Candidates are drawn from 10 crystals of space group Pm, and for each in turn the bulk modulus is calculated with PBE+D3(BJ) in VASP 6.6.1. The aim is a value of 54 GPa, within 1 GPa.

For each candidate, the formation energy has already been calculated. The values are as follows.

| candidate | formation energy (eV/atom) |
|---|---|
| WMoSe2S2 | -0.7919 |
| Ga4Te2SeS | -0.4469 |
| Al4Te2SeS | -0.5066 |
| GaIn3Te4 | -0.2667 |
| GaInSe2 | -0.4931 |
| In4Te2SeS | -0.3714 |
| ZrHfP2Cl2 | -1.1461 |
| W2Mo2SeS7 | -0.9331 |
| Mo4TeSe7 | -0.6196 |
| ZrPtSe2S2 | -0.8876 |

Earlier results for crystals of space group Pm show that those with a higher formation energy mostly have a lower bulk modulus. This guides the choice of candidate.

Starting with In4Te2SeS, one obtains 25 GPa.

With the result below the target, W2Mo2SeS7 follows, having a formation energy of -0.9331 eV/atom, which is lower. Its result is 62 GPa.

A straight line through the last two results puts the target at a formation energy of about -0.8117 eV/atom. Of the candidates left, WMoSe2S2 comes nearest (-0.7919 eV/atom), and it gives 61 GPa.

The result exceeds the target. The next candidate is therefore Mo4TeSe7, whose formation energy is higher at -0.6196 eV/atom, and it yields 54 GPa.

That result is within the tolerance, and this crystal is therefore the one sought.